### Tuning the minimum direct gap of K2TaNbO6 (P4/mmm) through the strain along [001] under uniaxial stress

At which strain along [001] under uniaxial stress does the minimum direct gap of K2TaNbO6 (P4/mmm) come to 1.775 eV, within 0.005 eV? This is answered with calculations using PBEsol in SIESTA. All structures used here had first been relaxed with PBE. The choice is limited to -2.4, -1.2, 0, +1.2 and +2.4 %, because runs were possible only at these settings.

A first run at −2.4 % results in 1.831 eV.

With the first run at the limit of the range and its value too high, only the settings on the far side were left to try. 0 % came next and gave 1.778 eV. This meets the target within the tolerance, which ended the search.